On the pressure at which Cu2O (Pn-3m) attains a set density

Sought: the pressure at which the density of Cu2O (Pn-3m) reaches 6.8 g/cm³, within 0.1 g/cm³. This is answered by calculations with rigid-ion Morse in LAMMPS 22 Jul 2025. The available settings are limited to 0, 4, 8 and 16 GPa.

A first run at 0 GPa gives 6.1 g/cm³. So far the result is too low. It is known that pressure raises the density. The next setting was therefore 4 GPa, which gave 6.3 g/cm³. A straight line through the two latest results meets the target at about 14.0 GPa. The setting 16 GPa is taken as nearest and gives 6.8 g/cm³. With this, the target of 6.8 g/cm³ is matched within the tolerance. The search ends here.